The formation energy of Ga2AsP (Pm) should come to -0.4836 eV/atom, within 0.0080 eV/atom. The question is which share of As replaced by Sb achieves this, and r2SCAN calculations in VASP settle it. The calculations could be run only at 0, 33.3, 66.7 and 100 %.

A first run at 100 % returns -0.3157 eV/atom.

The first result, from an end of the range, was too high. All remaining settings lie on one side of it. The next choice is 33.3 %. That run returns -0.4142 eV/atom.

That was the right direction, just too short a step. So we push on to 0 %. The result is -0.4834 eV/atom.

It lies within the tolerance of the target. No further run is needed.